Looking through crystals that contain zirconium for a set value of longitudinal speed of sound

Which of these 16 crystals that contain zirconium reaches a longitudinal speed of sound of 5.79 km/s, within 0.20 km/s? We find out by running r2SCAN+rVV10 in VASP on one candidate after another. We start from known values. Earlier calculations give the following volumes per atom:

| candidate | structure | volume per atom (Å³) |
|---|---|---|
| ZrNi3 | Cu3Au type | 12.7 |
| ZrC | rock salt | 13.0 |
| ZrGeN2 | R-3m | 12.9 |
| ZrSiO4 | I-4m2 | 11.4 |
| Ba2ZrPbO6 | I4/m | 15.1 |
| ZrCu | CsCl type | 17.1 |
| ZrSn3O8 | R-3 | 11.2 |
| ZrHfO4 | I-4m2 | 14.0 |
| ZrN | rock salt | 12.0 |
| ZrO2 | fluorite | 10.9 |
| ZrCd3 | Cu3Au type | 20.8 |
| ZrIn3 | Cu3Au type | 22.2 |
| Zr2Pd | I4/mmm | 19.8 |
| ZrSnO4 | P2_1/c | 11.4 |
| ZrGeO4 | I-4m2 | 12.4 |
| BaZrO3 | cubic perovskite | 14.9 |

Earlier results for crystals that contain zirconium show that those with a larger volume per atom mostly have a lower longitudinal speed of sound. We use this to guide the choice.

The first candidate, ZrGeN2, comes out at 7.01 km/s.

Above the target, so we choose BaZrO3, whose volume per atom of 14.9 Å³ is larger, and obtain 7.06 km/s.

For BaZrO3, the value went the wrong way despite the rule of thumb. Clearly the volume per atom does not decide everything, and the search continues. Since the result is above the target, we pick ZrCu, with a larger volume per atom of 17.1 Å³. Result: 4.72 km/s.

Going by a straight line through the last two points, a volume per atom of about 16.1 Å³ should hit the target. The nearest candidate left is Ba2ZrPbO6 (15.1 Å³), giving 5.72 km/s.

This crystal meets the target, and we stop after four runs.